For InAgW2O8 (P2/c), we look for the biaxial strain in the (001) plane that gives a volume per atom of 12.59 Å³ (within 0.02 Å³). Calculations with r2SCAN in VASP 6.6.1 will tell us. Our choice is limited to -2.4, -1.6, -0.8 and 0 %. Any other setting is outside what we can compute.

We begin with a run at 0 %. It returns 12.64 Å³.

Physics tells us that stretching a crystal usually gives it more volume. The value is too high, so we step to -0.8 %. The result is 12.52 Å³.

No setting reaches the target. The target of 12.59 Å³ lies between the results for -0.8 % and 0 %, which are neighbours, but neither is within the tolerance. The closest is 0 %, with 12.64 Å³. A straight line between the two results reaches the target at about -0.33 %.